**Finding the biaxial strain in the (11-20) plane that sets the in-plane stress of Na3Sb (P6_3/mmc)**

For Na3Sb (P6_3/mmc), the biaxial strain in the (11-20) plane is varied until the in-plane stress lies within 0.100 GPa of 0.518 GPa. The in-plane stress at each setting is calculated with PBEsol in VASP 6.6.1. Runs are available only at -2.4, -1.2, +1.2 and +2.4 %.

Run 1 at −2.4 %: −1.300 GPa. The current value is too low, and more stretching needs more tensile stress. This points to +1.2 % as the next setting. It gives 0.527 GPa. This meets the target of 0.518 GPa within the allowed deviation. No further runs are needed.